Screening crystals of four elements by formation energy

We search 12 crystals of four elements for a formation energy of -2.28 eV/atom within 0.08 eV/atom, computing one candidate at a time with PBEsol in Quantum ESPRESSO. Earlier calculations give the mean nearest-neighbour distance for every candidate. We collect these values in the following table.

| candidate | structure | mean nearest-neighbour distance (Å) |
|---|---|---|
| LiZr2BiO6 | Pmm2 | 2.05 |
| Ni6Pt2Si3Ge | P3m1 | 2.37 |
| Rb2ScTlCl6 | Fm-3m | 2.79 |
| Al3AsPN | Imm2 | 2.18 |
| TiSiCO6 | P2 | 1.51 |
| Ba2CoB6O12 | R-3 | 1.52 |
| Li2VMn3O8 | R-3m | 1.92 |
| Mg6As2PBr3 | R32 | 2.66 |
| YRhRu2Si2 | Cmmm | 2.52 |
| ZrTiV2Si8 | C222 | 2.51 |
| Mg3CdSe2S2 | Cmm2 | 2.49 |
| Ti5NbC2N2 | C2 | 2.08 |

The choice follows a trend from earlier results for crystals of four elements. Where the mean nearest-neighbour distance is larger, the formation energy is mostly higher as well. The first candidate is Ni6Pt2Si3Ge, and its formation energy comes out as -0.48 eV/atom. That is too high, so the next candidate has a smaller mean nearest-neighbour distance: TiSiCO6, with 1.51 Å. It gives -2.26 eV/atom. That matches the target of -2.28 eV/atom, and the search ends after two runs.